Which of 9 crystals of the CsCl type has a lattice parameter a of 2.52 Å, within 0.04 Å? The search answers this by calculating one candidate at a time with PBE in VASP.

The mean atomic mass is known for all candidates. The table lists it.

```
candidate  mean atomic mass (u)
NiB                        34.8
RbI                       106.2
MgMo                       60.1
GaPb                      138.5
CsH                        67.0
MnCo                       56.9
MgAu                      110.6
NiRu                       79.9
CoPt                      127.0
```

Within crystals of the CsCl type, the lattice parameter a is mostly larger where the mean atomic mass is higher. This rule from earlier results directs the search.

MgAu is calculated first. It gives 3.30 Å.

This is above the target. The next crystal is CsH, whose mean atomic mass of 67.0 u is lower. It gives 3.86 Å.

The value for CsH moved away from the target. This shows that the mean atomic mass is only part of the picture. The search proceeds. Being too high, the result points towards a lower mean atomic mass. The choice falls on NiB (34.8 u), which gives 2.52 Å.

This is within the tolerance. This crystal is the one sought.